Search over biaxial strain in the (001) plane for the minimum direct gap of AuBr (P4_2/ncm)

The aim was a minimum direct gap of 1.388 eV for AuBr (P4_2/ncm), with a tolerance of 0.008 eV, reached by varying the biaxial strain in the (001) plane. All runs were done in FLEUR at the LDA level. Structural relaxation had been done beforehand with PBE+D3(BJ). Runs were available for -1.6, -0.8, 0, +0.8 and +1.6 %, and only for these.

A first run was made at −0.8 %. It gave 1.314 eV.

The value was below the target. With one run only the direction was unknown, so +0.8 % was tried next, giving 1.392 eV. With this the target of 1.388 eV was met within the tolerance, and the search stopped.